Which share of Ga replaced by In yields a mean nearest-neighbour distance of 2.512 Å (within 0.006 Å) for GaAs (zinc blende)? We answer with PBE calculations in GPAW. The set of possible settings consists of 0, 25, 50, 75 and 100 % and nothing in between.

We start at 50 % and obtain 2.556 Å. This exceeds the target, and one point cannot tell the direction. A second run at 75 % gives 2.581 Å.

Through the last two results, a straight line hits the target near 6 %. At 0 %, the nearest setting we can use, we get 2.498 Å. Between 0 % and 50 % the value crosses the target, so we pick 25 %. The result is 2.529 Å. We find no setting that satisfies the tolerance. The target 2.512 Å falls between the results of the adjacent settings 0 % and 25 %. The nearer one is 0 %, at 2.498 Å, and a straight line through both results crosses the target at about 11 %.